Among 16 bismuth-doped crystals, I searched for one with a substitution energy of 6.8 eV, to within 0.3 eV, calculating candidates one by one with PBEsol in the unnamed code. For reference, here is the distance to the site's neighbours of every candidate from earlier calculations.

```
candidate,crystal structure,defect,mean distance to neighbours (Å)
TaNb5N6,Cm,"Bi-doped, cell of 36 atoms",2.4033
InCdSbTe,R3m,"Bi-doped, cell of 28 atoms",2.8682
CoSn2,I4/mcm,"Bi-doped, cell of 24 atoms",3.1599
Mg2GeO4,spinel,"Bi-doped, cell of 56 atoms",2.0955
CdSnO3,Pnma,"Bi-doped, cell of 40 atoms",2.1838
Hf2CN,P-3m1,"Bi-doped, cell of 36 atoms",2.4532
Al2Ga4SbAs5,Pm,"Bi-doped, cell of 48 atoms",2.6538
Hf4TiC2N3,R3m,"Bi-doped, cell of 30 atoms",2.4236
Ti3NbCN3,R3m,"Bi-doped, cell of 32 atoms",2.2974
GeNi2O4,spinel,"Bi-doped, cell of 28 atoms",2.2976
CdSnSb2,R3m,"Bi-doped, cell of 28 atoms",3.0346
TiZnO3,R3c,"Bi-doped, cell of 40 atoms",2.1433
SiO2,P3_221,"Bi-doped, cell of 27 atoms",2.0984
SnPb5Te4S2,Pm,"Bi-doped, cell of 24 atoms",3.0556
Ga2CuAsSe2,I-4m2,"Bi-doped, cell of 30 atoms",2.6436
ZrTiPd2Si4,Pm,"Bi-doped, cell of 32 atoms",2.7916
```

I rely on a trend seen in earlier results for bismuth-doped crystals: those with a larger distance to the site's neighbours mostly have a lower substitution energy. The first run, on Bi-doped CoSn2, gives 0.7 eV. The value falls short, so the next candidate is Bi-doped Hf2CN, with the smaller distance to the site's neighbours of 2.4532 Å. I get 7.0 eV. I stopped here, since this crystal fits the target of 6.8 eV.